Sought: a crystal among 8 crystals that contain cadmium whose shear modulus is 46.4 GPa, within 1.0 GPa. The shear modulus is obtained with MACE-MPA-0 in MACE 0.3.16, for one candidate at a time. The mean nearest-neighbour distance of each candidate, known from earlier calculations, is listed in the following table.

| candidate | structure | mean nearest-neighbour distance (Å) |
|---|---|---|
| ZnAl2Ga2CdO8 | C2/m | 1.900 |
| Mg2Zn3CdTe2Se4 | Cm | 2.576 |
| MnCd3Se4 | Pmm2 | 2.631 |
| MgZnCd4O6 | P3m1 | 2.103 |
| Zn4CdO5 | Cm | 2.022 |
| Zn2CdTe3 | Imm2 | 2.716 |
| Cd8Te3Se2S3 | Pm | 2.666 |
| Mn2GaCdNi4 | R-3m | 2.488 |

Among crystals that contain cadmium, a larger mean nearest-neighbour distance has mostly been found together with a lower shear modulus in earlier results, and the selection was guided accordingly.

For the first candidate, Cd8Te3Se2S3, a value of 13.9 GPa is found.

The last value lies below the target. Moving to a smaller mean nearest-neighbour distance, MgZnCd4O6 (2.103 Å) is calculated, and 23.5 GPa is obtained.

With the result too low, ZnAl2Ga2CdO8 is taken next, as its mean nearest-neighbour distance of 1.900 Å is smaller. It gives 75.5 GPa.

The straight line through the two latest results indicates a mean nearest-neighbour distance of about 2.014 Å. Among those left, Zn4CdO5, at 2.022 Å, is nearest. It yields 34.5 GPa.

For the mean nearest-neighbour distance, the data obtained so far and the rule guiding the search place the wanted crystal between 1.900 Å and 2.022 Å. No untried candidate is found in this range, and the search is therefore closed without a match. Across four runs, the result nearest to 46.4 GPa was recorded for Zn4CdO5, at 34.5 GPa.